## Selecting from crystals that contain silver by elastic constant C12

We search 11 crystals that contain silver for one with an elastic constant C12 of 55 GPa to within 3 GPa. Candidates are calculated one after another using PBE in VASP 6.6.1. The table below lists the formation energy of the candidates, as obtained in earlier calculations.

```
candidate,structure,formation energy (eV/atom)
BaAg2Se2,I4/mmm,-0.876
CoAg,CsCl type,0.546
Ag3IBr2,P-3m1,-0.347
MnAgSi,half-Heusler,0.372
Co2Ag,CdI2 type,0.284
NaAgBrCl,R3m,-1.069
ScAg2Au,Heusler,-0.306
SrAgN,P4_2/mmc,-0.235
In3NiAg,P3m1,-0.050
NbAg3S4,P-43m,-0.501
Ga2AgAu,Heusler,-0.028
```

In crystals that contain silver, as earlier results show, those with a higher formation energy mostly also have a higher elastic constant C12. The search is directed accordingly.

A first calculation for BaAg2Se2 yields 25 GPa. Because this is too low, the search moves to Ag3IBr2, a crystal with a higher formation energy of -0.347 eV/atom. Its result is 32 GPa. The result lies below the target. Moving to a higher formation energy, we calculate Ga2AgAu (formation energy -0.028 eV/atom) and find 74 GPa. A linear estimate from the last two results places the target near a formation energy of -0.172 eV/atom. The closest remaining candidate is SrAgN (-0.235 eV/atom), which yields 42 GPa. The last two results define a straight line that reaches the target at a formation energy of about -0.151 eV/atom. The nearest candidate still available is In3NiAg, with -0.050 eV/atom, and its result is 56 GPa. This crystal is therefore the one that was sought, and the search ends after five runs.